At which biaxial strain in the (0001) plane does the minimum direct gap of MoSeS (P-6m2) reach 0.858 eV, within 0.020 eV? This was determined with PBE+D3(BJ) calculations in GPAW 26.7.0. Runs are restricted to -2, -1, 0, +1 and +2 %.

Starting at +1 %, the calculation yields 0.732 eV. With the result too low and no direction yet known, a second calculation at 0 % gives 0.847 eV. Since this is within the tolerance, no further runs are needed, and the search is complete after two runs.